We look among 11 films that contain silver for one with a surface energy of 1.59 J/m², within 0.04 J/m². The candidates are calculated one after the other with LDA, using Quantum ESPRESSO.

Each candidate's mean nearest-neighbour distance, known from earlier work of this kind, is given in the table that follows.

| candidate | crystal structure | film | mean nearest-neighbour distance (Å) |
|---|---|---|---|
| Cu3AgO2(110) | Cmce | 8.7 Å | 1.8778 |
| ZnAg3(010) | C2/m | 7.1 Å | 2.6405 |
| Ag3Au(001) | C2/m | 14.7 Å | 2.7888 |
| YAg2(100) | I4/mmm | 9.1 Å | 2.8903 |
| GaAgO2(11-20) | P3m1 | 4.6 Å | 1.8992 |
| SrAlAg2Sb(100) | I4mm | 8.9 Å | 2.6868 |
| AgAu2Sn(11-20) | P-6m2 | 6.2 Å | 2.7080 |
| Ag3Hg(111) | Cu3Au type | 9.4 Å | 2.8565 |
| AgSe(010) | C2/c | 8.2 Å | 2.5979 |
| Ag2PdSn(100) | Pmmn | 7.0 Å | 2.7412 |
| AgTcO4(001) | I4_1/a | 11.1 Å | 1.8366 |

The choice is guided by earlier results for films that contain silver, in which those with a larger mean nearest-neighbour distance mostly have a higher surface energy as well. For the first candidate, AgSe(010), the surface energy comes out at 0.78 J/m². That is too low, so the next candidate is a crystal with a larger mean nearest-neighbour distance: YAg2(100), whose mean nearest-neighbour distance is 2.8903 Å. It gives 1.59 J/m². This crystal meets the requirement, and the search is complete.